Matching a required density among crystals of space group Pm-3n

Here the task is to find, among 11 crystals of space group Pm-3n, a crystal with a density of 7.44 g/cm³, within 0.20 g/cm³. The density is calculated in VASP with PBE, candidate by candidate.

The candidates and their known mean atomic masses are as follows.

| candidate | mean atomic mass (u) |
|---|---|
| NaF | 20.99 |
| MoH3 | 24.74 |
| Mn | 54.94 |
| Ta | 180.95 |
| GeCl3 | 44.75 |
| CuI | 95.22 |
| La | 138.91 |
| Cd | 112.41 |
| Zr3H | 68.67 |
| CdCl3 | 54.69 |
| Ga | 69.72 |

The choice of candidates rests on earlier results for crystals of space group Pm-3n: in these, a higher mean atomic mass usually comes with a higher density.

CdCl3 is taken first, with a result of 4.26 g/cm³. To raise the value, a crystal with a higher mean atomic mass is needed. CuI, with 95.22 u, gives 4.47 g/cm³. This is too low, so a crystal with a higher mean atomic mass comes next: La, with a mean atomic mass of 138.91 u. It gives 6.25 g/cm³. By a linear estimate, a mean atomic mass of about 168.12 u should meet the target. Among the remaining crystals, Ta lies nearest with 180.95 u. Its result is 16.03 g/cm³. Taken together, the results and the rule that guided the search place the wanted crystal at a mean atomic mass between 138.91 u and 180.95 u. None of the candidates not yet computed falls in this interval, so the search ends without a match. The closest result is that of La, at 6.25 g/cm³.